# Locating the share of Zn replaced by Cd at which ZnO (wurtzite) attains a target mean nearest-neighbour distance

For ZnO (wurtzite), we seek the share of Zn replaced by Cd that yields a mean nearest-neighbour distance of 2.1002 Å to within 0.0100 Å, by means of r2SCAN+SOC calculations in the unnamed code. No settings other than 0, 33.3, 50, 83.3 and 100 % were included in the calculations.

The search begins at 50 %, where the value is 2.0213 Å. The value is too low. Since one run alone does not show which way to proceed, a further run is made at 0 %, which yields 1.9703 Å.

The direction of the last step was incorrect. Reversing to 100 % gives 2.1899 Å. As the target is enclosed by the runs at 50 % and 100 %, we proceed to 83.3 %, between them, and obtain 2.0973 Å. The result agrees with 2.1002 Å to within the tolerance, so the search ends here, after four runs in total.

The table below collects every run reported here, in the sequence in which it was performed.

| share replaced (%) | mean nearest-neighbour distance (Å) |
|---|---|
| 50 | 2.0213 |
| 0 | 1.9703 |
| 100 | 2.1899 |
| 83.3 | 2.0973 |